Candidates: 9 crystals of space group R-3m that contain sulfur. Target elastic constant C13: 77.4 GPa, within 1.0 GPa. Method: PET-OMat-S in UPET 0.3.1, one candidate at a time.

Each candidate has a formation energy from earlier calculations. These are listed below.

| candidate | formation energy (eV/atom) |
|---|---|
| Co3GeSnS2 | −0.32 |
| Li4SeS | −1.31 |
| Pb5Se3S2 | −0.56 |
| Pb8Te4SeS3 | −0.47 |
| Ge8Te4SeS3 | −0.11 |
| Co3PtSnS2 | −0.10 |
| Ga2TeS | −0.23 |
| Pb5Se4S | −0.56 |
| Sn8Te4SeS3 | −0.35 |

Among crystals of space group R-3m that contain sulfur, a higher formation energy mostly goes with a higher elastic constant C13. Earlier results show this. The choice of candidate follows it.

The first candidate is Ge8Te4SeS3. Its elastic constant C13 comes out at 33.5 GPa. This undershoots. The search turns to Co3PtSnS2, whose formation energy is higher at −0.10 eV/atom. The result is 77.0 GPa. Co3PtSnS2 gives 77.0 GPa. This meets the target, after two runs.